# A search among crystals that contain scandium for a wanted band gap

There are 10 crystals that contain scandium to choose from. The aim is a band gap of 3.2 eV, within 0.1 eV. Candidates are calculated one after the other with PBEsol in VASP 6.6.1. We begin with known results. Earlier calculations provide the mean nearest-neighbour distance of each candidate, as listed below.

```json
[
  {"candidate": "LaLuSc2O6 (P4/mmm)", "mean nearest-neighbour distance (Å)": 2.15},
  {"candidate": "Sc2GaBiO6 (Cm)", "mean nearest-neighbour distance (Å)": 2.04},
  {"candidate": "LuScInN3 (Imm2)", "mean nearest-neighbour distance (Å)": 2.27},
  {"candidate": "YScGe (I4/mmm)", "mean nearest-neighbour distance (Å)": 2.92},
  {"candidate": "ScGaInN3 (Pc)", "mean nearest-neighbour distance (Å)": 2.01},
  {"candidate": "ScGaIn4N6 (P3)", "mean nearest-neighbour distance (Å)": 2.06},
  {"candidate": "ScAlCd4O7 (P6_3/mmc)", "mean nearest-neighbour distance (Å)": 2.08},
  {"candidate": "ScAl4InN6 (P3m1)", "mean nearest-neighbour distance (Å)": 1.92},
  {"candidate": "ScAl3O6 (Pm)", "mean nearest-neighbour distance (Å)": 1.76},
  {"candidate": "LaSc2N3 (P-3m1)", "mean nearest-neighbour distance (Å)": 2.33}
]
```

We draw on earlier results for crystals that contain scandium. In these, a larger mean nearest-neighbour distance usually comes with a smaller band gap. The search is guided accordingly.

The starting candidate is ScGaInN3. The value obtained is 1.3 eV. The value is too low. A smaller mean nearest-neighbour distance is called for, so ScAl3O6 comes next (1.76 Å). The result is 3.3 eV. With this result the target is met. The search ends here.